## Which of the crystals that contain tantalum has the wanted elastic constant C11

Here is how I searched 16 crystals that contain tantalum for an elastic constant C11 of 185 GPa, within 20 GPa. The runs used PET-OMat-S in UPET 0.3.1, one candidate at a time. Here is the formation energy of each candidate from earlier calculations.

| candidate | formation energy (eV/atom) |
|---|---|
| TiTaNb2N4 (P4mm) | −1.16 |
| TaSi2 (P6_422) | −0.47 |
| ZrTa6C7 (R-3m) | −0.69 |
| Ta6GeSn (Pm-3) | −0.09 |
| ScTaSbP (P-6m2) | −0.75 |
| Ta3Cu (Cu3Au type) | 0.13 |
| TaW3N4 (P-3m1) | −0.48 |
| Ta5Mo3 (P4/mmm) | −0.16 |
| TaNbCo9W (R3m) | −0.17 |
| TaSi2Ge2C (P3m1) | 0.30 |
| TiTaAlMo (F-43m) | −0.22 |
| ScTaP2Cl2 (R-3m) | −0.54 |
| LiTaN2 (R-3m) | −0.94 |
| TaAl (P4/mmm) | −0.23 |
| TaCd3 (Cu3Au type) | 0.30 |
| Ta2MoN3 (P-6) | −0.84 |

The choice follows a trend seen for crystals that contain tantalum: where the formation energy is higher, the elastic constant C11 is mostly lower.

1. The first candidate was Ta2MoN3. Its elastic constant C11 came out at 471 GPa.
2. That is too high, so I picked a crystal with a higher formation energy: Ta5Mo3, at −0.16 eV/atom. It gave 326 GPa.
3. Too high. Next was Ta3Cu, with a higher formation energy of 0.13 eV/atom. The result was 179 GPa.

That matches 185 GPa within the tolerance. This is the one. It took three runs.